The pressure at which AlPO4 (P3_121) reaches a chosen band gap

We look for the pressure that brings the band gap of AlPO4 (P3_121) to 6.037 eV, allowing a deviation of 0.030 eV. Each run uses PBE in Quantum ESPRESSO 7.5. All crystal structures had first been relaxed with PBEsol, and the calculations start from these. Runs are possible at 0, 5, 10 and 15 GPa and at no other setting.

A first run is made at 0 GPa, and it gives 5.696 eV. Next comes 5 GPa, which gives 6.029 eV. It is chosen because the first run, made at the extreme setting, gave a value that was too low, so only settings on the opposite side are left to try. This is within the tolerance of the target, so the search ends here.